Finding the biaxial strain in the (100) plane that gives Si7Ge8Sn (Cm) the wanted volume per atom

We seek the biaxial strain in the (100) plane at which Si7Ge8Sn (Cm) attains a volume per atom of 23.726 Å³ to within 0.090 Å³, determining it through PBE calculations in the unnamed plane-wave code. Only the settings -2.4, -1.2, 0, +1.2 and +2.4 % are accessible to the calculations, which restricts the comparison to these points.

At 0 %, the initial calculation yields 22.808 Å³. The result so far was too low, and since stretching a crystal usually gives it more volume, the next run used +1.2 %, which gave 23.257 Å³.

A straight line through the last two runs reaches the target at about +2.5 %, and the nearest available setting, +2.4 %, gives 23.712 Å³. The search is complete after three runs: +2.4 % gives 23.712 Å³, which meets the target.